For PbF2 (fluorite), find the pressure that gives a minimum optical phonon frequency of 194.5 cm⁻¹, to within 4.0 cm⁻¹. You compute each setting with PET-OMAD-S in UPET. For this task, you pick your runs from 5, 10, 15 and 20 GPa and from nothing else.

The search begins at 20 GPa, which gives 212.3 cm⁻¹.

The first value is too high, and the setting behind it already lies at the edge of the range. The remaining candidates all lie on one side, and 15 GPa comes next. It yields 193.8 cm⁻¹.

This lies within the tolerance, so the search stops.